Which of 10 crystals that contain fluorine has a shear modulus of 16.63 GPa, within 0.60 GPa? To answer this, the shear modulus is calculated for one candidate at a time with PBEsol in VASP 6.6.1. Earlier calculations provide the volume per atom of every candidate, as listed in the following table.

```
candidate         structure  volume per atom (Å³)
Cs3RbF4               Im-3m                 22.24
Cs4Cl3F               Pm-3m                 38.39
NaAgAu2F8              I422                 14.24
Cs2NaYF6              Fm-3m                 18.20
LiAg3H4F8              R-3m                 12.36
Cs2SnF6               Fm-3m                 21.02
CsHgF3     cubic perovskite                 19.20
InOF                   R-3m                 11.86
CsF                P6_3/mmc                 31.80
Cs3NaF4               Pm-3m                 24.29
```

For crystals that contain fluorine, previous results indicate that the volume per atom and the shear modulus tend to move in opposite directions, a larger volume per atom mostly accompanying a lower shear modulus. The next candidate is chosen with this in mind.

First, Cs3NaF4 is calculated, giving a shear modulus of 12.14 GPa. Since the result falls short of the target, Cs2SnF6 is chosen next for its smaller volume per atom of 21.02 Å³. Its value is 5.75 GPa. The value for Cs2SnF6 departs from the target, contrary to expectation from its volume per atom. Other factors play a part, and the search proceeds. Since the result falls short of the target, NaAgAu2F8 is chosen next for its smaller volume per atom of 14.24 Å³. Its value is 16.21 GPa. The crystal sought has therefore been found, after three runs.